The question: which of 13 films that contain tellurium has an ionisation energy of 4.20 eV, within 0.05 eV? The ionisation energy is calculated with revPBE in GPAW 26.7.0, one candidate at a time. Structure relaxation was done separately, with PBE. For each candidate, earlier calculations provide the band gap. These values are collected below.

\begin{tabular}{lrrr}
\hline
candidate & crystal structure & film & band gap (eV) \\
\hline
SnPb4Te4Se(100) & Imm2 & 9.1 Å & 0.782 \\
AlCuTe2(110) & I-42d & 8.6 Å & 1.016 \\
BeTe(10-10) & wurtzite & 13.8 Å & 3.112 \\
Mg2Zn8Te5S5(11-20) & – & 8 Å, Te at the surface & 2.396 \\
CdTe(110) & zinc blende & 7.0 Å & 1.618 \\
Sb4Te5Se(010) & C2/m & 4.2 Å & 1.440 \\
Zn6Cd2TeS7(11-20) & – & 8 Å, Te at the surface & 2.322 \\
Pb5Te2Se3(100) & C2/m & 6.5 Å & 0.369 \\
Hg5Te3Se2(100) & C2 & 15.4 Å & 0.502 \\
ZnCdTe2(11-20) & R3m & 9.0 Å & 1.654 \\
Ge2TeS(010) & Cm & 6.1 Å & 0.962 \\
PbTe(110) & rock salt & 11.6 Å & 0.386 \\
Hg2TeSe(11-20) & P3m1 & 9.1 Å & 0.825 \\
\hline
\end{tabular}

Among films that contain tellurium, a larger band gap mostly goes with a higher ionisation energy. Earlier results show this. It guides which candidate to try next. Starting with BeTe(10-10), we obtain 5.19 eV. We are above the target. We pick a crystal with a smaller band gap. That is Sb4Te5Se(010), with 1.440 eV, and it gives 4.61 eV. Above the target, so we move to a smaller band gap. SnPb4Te4Se(100) (0.782 eV) yields 4.26 eV. Too high. The next choice is Hg5Te3Se2(100), whose band gap is smaller, at 0.502 eV. Its result is 5.25 eV. Hg5Te3Se2(100) did not behave as the rule of thumb predicts. Its result is further from the target. The band gap is only part of the picture. We are above the target. We pick a crystal with a smaller band gap. That is Pb5Te2Se3(100), with 0.369 eV, and it gives 4.22 eV. This is the crystal we were looking for. Its result matches the target, 4.20 eV.